At which biaxial strain in the (110) plane does the density of YN (rock salt) reach 6.032 g/cm³, within 0.010 g/cm³? Calculations with HSE06 in VASP 6.6.1 answer this. Sampling is restricted to -1.6, -0.8, 0, +0.8 and +1.6 %, with nothing in between.

First run: 0 %, giving 5.892 g/cm³. The value so far is too low. Since stretching a crystal usually lowers its density, the next run moves to -0.8 %, which gives 5.964 g/cm³. Drawing a straight line through the last two points puts the target near -1.56 %, so -1.6 % comes next and gives 6.036 g/cm³. This falls within the tolerance, so the search for 6.032 g/cm³ ends with three runs.